Screening crystals of space group Cm for a target formation energy

To find a formation energy of -1.605 eV/atom, within 0.060 eV/atom, among 13 crystals of space group Cm, we calculate the formation energy of single candidates in turn, with PBEsol in Quantum ESPRESSO. The table below lists the mean atomic mass of each candidate, which is already known.

```
candidate     mean atomic mass (u)
Zn5PbSe4S2                    76.2
Ga6SbAs3P2                    68.9
FeCo2NiB2                     42.3
Zn4SeS3                       54.6
Mg4GeSnSe4O4                  47.7
Sc3GaInN5                     38.9
Sc2SiSnO7                     31.7
Al6SbAs4P                     51.2
Ga4InSb4P                     91.2
YSc3Al2N6                     30.1
Ga5InSb3N3                    72.6
Ti5GeSnC5                     40.9
V2W2B3C                       64.3
```

To choose the next candidate, we use a trend seen in earlier results for crystals of space group Cm: where the mean atomic mass is higher, the formation energy is mostly higher as well. First we calculate Ti5GeSnC5 and find -0.221 eV/atom. Too high, then, and so the next candidate should have a lower mean atomic mass. We take YSc3Al2N6 (30.1 u) and find -1.618 eV/atom. This crystal meets the requirement, which completes the search.